Pressure as a means to set the lattice parameter a of GaCuO2 (P3m1)

At which pressure does the lattice parameter a of GaCuO2 (P3m1) come to 3.169 Å, within 0.003 Å? This is answered with SevenNet-l3i5 in SevenNet 0.13.0. Runs are available only at 0, 2, 4 and 6 GPa.

The first setting is 0 GPa. It gives 3.210 Å. The result so far is too high. Since pressure usually shortens the lattice parameters, the next setting is 2 GPa. It gives 3.188 Å. By a linear estimate from the last two runs, the target lies at about 3.7 GPa. The next run is at 4 GPa, the closest setting. It gives 3.168 Å. That is within the tolerance, so no further run is needed.